## Screening crystals of space group P-6m2 for a target Young's modulus

Among 14 crystals of space group P-6m2, one with a Young's modulus of 169.05 GPa to within 6.00 GPa is sought. Candidates are calculated one after another, using MACE-MPA-0+D3(BJ) in MACE 0.3.16. The table below lists the mean nearest-neighbour distance of each candidate, taken from earlier calculations.

```
candidate  mean nearest-neighbour distance (Å)
WMoS4                                   2.4089
Y2GaInS6                                2.5136
Ga2SeS                                  2.4039
AlGaB2N4                                1.6614
B6PN5                                   1.5308
MgSc2SnO6                               2.0070
Al2SeS                                  2.3811
Lu2AlGaO6                               1.9590
In2SeS                                  2.5970
AlGaIn2O6                               1.9705
WMoTe2S2                                2.5690
Y2ScAlO6                                2.0149
Sc2GaInO6                               2.0438
Y2GaInO6                                2.0708
```

Among crystals of space group P-6m2, a larger mean nearest-neighbour distance has in earlier results mostly gone with a lower Young's modulus, and the choice is made accordingly.

For the first candidate, Y2ScAlO6, the Young's modulus comes out as 177.70 GPa. The result is too high. The next candidate therefore has a larger mean nearest-neighbour distance: Y2GaInO6, at 2.0708 Å, which gives 167.55 GPa. This meets the target within the tolerance, and the crystal sought is thus identified.